This example searches among 14 crystals of space group P-6. The goal is a longitudinal speed of sound of 8.98 km/s, within 0.09 km/s. Each run calculates one candidate with PET-OMAD-S in UPET 0.3.1.

Start with what is known. Earlier calculations give the following mean nearest-neighbour distances for the candidates.

| candidate | mean nearest-neighbour distance (Å) |
|---|---|
| V3B3N8 | 1.630 |
| Hf3Ge3N8 | 1.902 |
| TaVN2 | 2.003 |
| V3Ga3N8 | 1.791 |
| Pd6Si2Ge | 2.477 |
| TaVMoP3 | 2.416 |
| ZrTaN2 | 2.150 |
| Ta2WN3 | 2.068 |
| Pd6SiGe2 | 2.483 |
| Ta3VW2C6 | 2.103 |
| Ta4NbVN6 | 2.063 |
| Pt6Si2Ge | 2.454 |
| ZrPd4Si | 2.574 |
| Ge3Sn3N8 | 1.900 |

Earlier results for crystals of space group P-6 show that those with a larger mean nearest-neighbour distance mostly have a lower longitudinal speed of sound. We use this to choose the next candidate.

1. We start with Ta4NbVN6. The result is 6.54 km/s.
2. The value falls short of the target. Next is V3B3N8, with a smaller mean nearest-neighbour distance, namely 1.630 Å. The calculation gives 9.00 km/s.

This is the crystal sought. We found it after two runs.